I want the share of Ge replaced by Si that brings the density of Ge (diamond) to 4.224 g/cm³, within 0.100 g/cm³, and I find it through PBEsol calculations in GPAW. The available settings are 0, 37.5, 50, 87.5 and 100 %. I cannot run the calculation at any other value.

Starting at 87.5 %, I get 2.734 g/cm³. Too low so far. I need a second point to see the direction, and the run at 50 % gives 3.897 g/cm³. A linear estimate from the last two runs puts the target near 39 %, so I run at 37.5 %, the closest setting available. It gives 4.257 g/cm³. With that, the target is met and no further runs are needed.